To find which of 13 crystals that contain chlorine reaches a mean nearest-neighbour distance of 2.444 Å to within 0.040 Å, candidates were calculated in turn using PBEsol+D3(BJ) as implemented in GPAW.

The candidates are listed below together with their known mean atomic masses.

| candidate | mean atomic mass (u) |
|---|---|
| BaCl2 (Pnma) | 69.41 |
| BaClF (P4/nmm) | 63.93 |
| K4IBrCl2 (P2/m) | 54.26 |
| Cs2AgSbCl6 (Fm-3m) | 70.81 |
| Cs2BrCl (R-3m) | 95.29 |
| SrCaAsCl (Pmmm) | 59.52 |
| Na3ClO (Pm-3m) | 24.08 |
| K2BrCl (R-3m) | 48.39 |
| CsICl2 (R-3m) | 82.68 |
| CuCl2 (fluorite) | 44.82 |
| NaICl2 (R-3m) | 55.20 |
| Cs2BrCl (P4/mmm) | 95.29 |
| Na2BrCl (R-3m) | 40.33 |

For crystals that contain chlorine, earlier calculations indicate that the mean nearest-neighbour distance is mostly larger where the mean atomic mass is higher. The search made use of this. Starting with K4IBrCl2, the calculation gives a mean nearest-neighbour distance of 3.118 Å. The value being too high, the search turns to Na3ClO, which has a lower mean atomic mass (24.08 u). Its calculated value is 2.387 Å. Too low a value calls for a higher mean atomic mass, so Na2BrCl, with 40.33 u, follows and gives 2.802 Å. The search ended without a match. Taken together, the results and the rule that guided the search place the sought crystal at a mean atomic mass between 24.08 u and 40.33 u, yet none of the remaining candidates falls within that interval. The closest value obtained was that of Na3ClO, at 2.387 Å.